Aim of this experiment: find, among 12 films with (11-20) faces, one with an electron affinity of 3.65 eV (tolerance 0.07 eV). Method: PBE in Quantum ESPRESSO, one candidate after the other. Earlier calculations already give the band gap for every candidate. These values are collected in the following table.

```json
[
  {"candidate": "Zn3Cd2SeS4(11-20)", "crystal structure": "R3m", "film": "4.0 Å", "band gap (eV)": 2.417},
  {"candidate": "Al5Ga5Sb4As6(11-20)", "crystal structure": "–", "film": "10 Å, Sb at the surface", "band gap (eV)": 0.397},
  {"candidate": "ZnO(11-20)", "crystal structure": "wurtzite", "film": "9.9 Å", "band gap (eV)": 1.264},
  {"candidate": "Ga3B2SbAs4(11-20)", "crystal structure": "R3m", "film": "3.9 Å", "band gap (eV)": 1.301},
  {"candidate": "Zn3CdO4(11-20)", "crystal structure": "P3m1", "film": "6.7 Å", "band gap (eV)": 1.112},
  {"candidate": "AlN(11-20)", "crystal structure": "–", "film": "8 Å, Al at the surface", "band gap (eV)": 2.690},
  {"candidate": "LiCl(11-20)", "crystal structure": "wurtzite", "film": "11.8 Å", "band gap (eV)": 5.864},
  {"candidate": "Zn4CdTe2S3(11-20)", "crystal structure": "R3m", "film": "4.1 Å", "band gap (eV)": 2.502},
  {"candidate": "Cs2PtI3Cl3(11-20)", "crystal structure": "R3m", "film": "4.0 Å", "band gap (eV)": 1.631},
  {"candidate": "Cd2HgSeS2(11-20)", "crystal structure": "P3m1", "film": "8.5 Å", "band gap (eV)": 1.191},
  {"candidate": "ZnCdTe2(11-20)", "crystal structure": "R3m", "film": "9.0 Å", "band gap (eV)": 1.514},
  {"candidate": "Si3Sn(11-20)", "crystal structure": "R3m", "film": "6.1 Å, H-capped", "band gap (eV)": 1.460}
]
```

Among films with (11-20) faces, a larger band gap mostly goes with a smaller electron affinity, as earlier results show. We use this to choose which candidate to calculate.

We begin with Zn4CdTe2S3(11-20). Result: 3.29 eV. We are below the target and go to a smaller band gap: the calculation for Cs2PtI3Cl3(11-20), with a band gap of 1.631 eV, yields 4.30 eV. A straight line through the two latest points gives a band gap of about 2.192 eV. The nearest candidate left is Zn3Cd2SeS4(11-20) (2.417 eV), which gives 3.66 eV. The search is complete: this is the crystal we were after, found after three runs.